## Screening films with (001) faces by electron affinity

We search 8 films with (001) faces for one with an electron affinity of 3.2 eV, within 0.1 eV. Each candidate is calculated in turn with PBE in CP2K 2026.2. Structure relaxation had been done separately, with LDA. From earlier calculations, the candidates have the following band gaps.

```
candidate,crystal structure,film,band gap (eV)
SiO2(001),P4_12_12,8.6 Å,3.78
AgTcO4(001),I4_1/a,5.5 Å,1.18
PdAs2(001),Pa-3,6.0 Å,0.16
MgTi2O5(001),Cmcm,4.9 Å,2.78
RuP4(001),P-1,11.6 Å,0.25
AlGaInN3(001),P2_1,4.9 Å,1.35
Na4Br2O(001),I4/mmm,14.5 Å,2.20
TiO2(001),I4_1/amd,7.1 Å,1.62
```

The choice is guided by a trend seen in earlier results for films with (001) faces: a larger band gap mostly means a smaller electron affinity.

1. For AlGaInN3(001), the first candidate, the electron affinity is 4.4 eV.
2. This is too high, so we go to a crystal with a larger band gap: MgTi2O5(001), whose band gap is 2.78 eV. It gives 3.2 eV.

So this is the crystal that matches the target of 3.2 eV, and the search ends.